**Search over biaxial strain in the (10-10) plane for a given density of ZrN (NiAs type)**

The question is which biaxial strain in the (10-10) plane brings the density of ZrN (NiAs type) to 7.12 g/cm³, with a tolerance of 0.01 g/cm³. It is answered with PET-OMat-S calculations in UPET 0.3.1. Results can be obtained for 0, +0.75, +1.5 and +2.25 %, and for no setting in between or beyond.

The first run, at 0 %, gives 7.19 g/cm³. The value so far is too high. Since stretching a crystal usually lowers its density, the next setting is +1.5 %, which gives 7.04 g/cm³.

The last two runs define a straight line that meets the target at about +0.70 %. Running at the nearest available setting, +0.75 %, gives 7.12 g/cm³. This meets the target within the tolerance. The search ends after three runs.